## On the biaxial strain in the (001) plane required for a prescribed band gap of Mg2Si (antifluorite)

For Mg2Si (antifluorite), the biaxial strain in the (001) plane is sought that yields a band gap of 1.20 eV, with a tolerance of 0.01 eV. Answers are obtained from B3LYP calculations carried out with VASP 6.6.1. Structural relaxation preceded the present calculations and was carried out with r2SCAN. The available runs are restricted to settings of -2.25, -1.5, -0.75 and 0 %.

The search starts at 0 % and returns 1.33 eV. A result that is too high at the outermost setting leaves only one direction open. The subsequent run therefore used -1.5 %, for which the value was 1.24 eV.

A linear estimate based on the last two runs places the target near -2.17 %. The closest available setting is -2.25 %, which yields 1.19 eV. With this result inside the tolerance, the search is complete after three runs in total.